Tuning the mean nearest-neighbour distance of WO3 (ReO3 type): a search over biaxial strain in the (001) plane

At which biaxial strain in the (001) plane does the mean nearest-neighbour distance of WO3 (ReO3 type) come to 1.928 Å, within 0.002 Å? Calculations with PET-OMat-S, run in UPET 0.3.1, are used to find out. Runs can be carried out at -1.5, -0.75, 0, +0.75 and +1.5 %, and nowhere in between.

A first run at -0.75 % yields 1.918 Å.

At this stage the result is too low. It is known that stretching a crystal usually moves its atoms apart, so the search moved to +0.75 %, which gave 1.935 Å.

A linear estimate from the last two runs puts the target at roughly +0.13 %. The closest setting available is 0 %, and it gives 1.929 Å.

The result is within the tolerance, and no further runs are needed.